## Screening crystals of space group P4mm that contain oxygen for a chosen band gap

Out of 9 crystals of space group P4mm that contain oxygen, we wanted the one whose band gap is 1.43 eV, give or take 0.03 eV. Each candidate was calculated in turn with WC, using GPAW. Previous calculations provide the formation energy of all candidates, as follows:

```
candidate  formation energy (eV/atom)
NaNbO3                        -2.5752
KNbO3                         -2.6238
CaTaNO2                       -2.3802
Ti2SnPbO6                     -2.3521
BaTiO3                        -3.1903
SrTaNO2                       -2.4365
Ti2GePbO6                     -2.3094
CsNbO3                        -2.5436
BaTaNO2                       -2.4105
```

Among crystals of space group P4mm that contain oxygen, a higher formation energy has mostly gone with a smaller band gap in earlier results. I used that to guide the choice.

Starting with Ti2SnPbO6, the calculated band gap is 0.82 eV. Too low, so the next choice is a crystal whose formation energy is lower. That is KNbO3, at -2.6238 eV/atom, and it comes out at 1.57 eV. A straight line through the last two results puts the target at a formation energy of about -2.5731 eV/atom. Of the crystals left, NaNbO3 comes nearest (-2.5752 eV/atom), and it gives 1.72 eV. The rule of thumb did not hold for NaNbO3, whose value moved away from the target. The formation energy is only part of the picture, and the search goes on. Since the value is too high, we pick a candidate with a higher formation energy. That is CaTaNO2, at -2.3802 eV/atom, which yields 1.41 eV. This crystal is the answer, since its result is within the tolerance of the target.